The question is which of 8 crystals of space group P6_3/mmc has a volume per atom of 11.4 Å³, within 0.3 Å³. I calculated the volume per atom for one candidate at a time, with r2SCAN in the unnamed plane-wave code.

For all candidates, the mean atomic mass is known beforehand:

| candidate | mean atomic mass (u) |
|---|---|
| SrAuAs | 119.84 |
| Zr2SnC | 78.29 |
| Sc2BiP | 82.47 |
| La2Pb | 161.67 |
| Cu | 63.55 |
| SrRhAs | 88.48 |
| SrAgAs | 90.14 |
| SrCuAs | 75.36 |

Earlier results tell us something about crystals of space group P6_3/mmc. When the mean atomic mass is higher, the volume per atom is mostly larger too. I relied on that.

SrRhAs came first. Its volume per atom is 23.1 Å³.

Too high, so I picked Cu, whose mean atomic mass is lower at 63.55 u. Its result is 11.4 Å³.

That matches the target of 11.4 Å³. The search ends with this crystal, after two runs.